A search of crystals of three elements for a given Young's modulus

We look for a Young's modulus of 367 GPa, within 9 GPa, among 14 crystals of three elements. Each candidate gets its own SevenNet-0 calculation in SevenNet.

Below are the candidates with their volume per atom, taken from earlier calculations.

```
candidate                  volume per atom (Å³)
CrCo10W (Cm)                             11.169
AlAuSe2 (P6_3/mmc)                       24.028
MnCo2Pt5 (Cmmm)                          14.460
GdScTe2 (R-3m)                           27.857
In4N3F3 (C2)                             14.479
Ca4Li5Al3 (P2/m)                         24.274
WMo7N8 (Cm)                              10.288
BaRuO3 (cubic perovskite)                13.454
NbAlRu2 (P4/mmm)                         14.800
TiTaAl2 (Pmmm)                           16.461
Sr2Ir3O8 (R-3m)                          14.418
Zr4C3O (R-3m)                            12.930
Zn5Co3Ru2 (P-6m2)                        13.376
Lu2YN3 (Immm)                            13.918
```

Earlier results for crystals of three elements show that a larger volume per atom mostly goes with a lower Young's modulus. This guides the choice among these candidates.

For the first candidate, AlAuSe2, the Young's modulus is 49 GPa.

Since the result is too low, the next choice is WMo7N8, with a smaller volume per atom of 10.288 Å³. The calculation gives 366 GPa.

The result matches the target within the tolerance. The search ends with this crystal after two runs.